Problem: which of the 10 crystals of space group I-4m2 has a transverse speed of sound of 3.05 km/s, to within 0.08 km/s? The transverse speed of sound is calculated with SevenNet-l3i5+D3(BJ) in SevenNet, one candidate at a time.

Known values of mean atomic mass for the candidates:

| candidate | mean atomic mass (u) |
|---|---|
| LuNbSi2O8 | 37.67 |
| Mg2CdHg2S5 | 72.25 |
| Hf2SiSnO8 | 52.65 |
| SiGeSn2O8 | 38.84 |
| HfSi2SnO8 | 40.11 |
| Mg7Se2S5 | 34.88 |
| Sc2AsPO8 | 26.98 |
| Zn5TeSe2S2 | 67.66 |
| NbInSiGeO8 | 36.37 |
| NbInGe2O8 | 40.08 |

Earlier results for crystals of space group I-4m2 show that those with a higher mean atomic mass mostly have a lower transverse speed of sound. This guides the choice.

The first candidate is SiGeSn2O8. Its transverse speed of sound comes out at 3.82 km/s. Too high, so Hf2SiSnO8 is tried next, with its higher mean atomic mass of 52.65 u. Result: 3.08 km/s. This crystal therefore meets the requirement, which ends the search.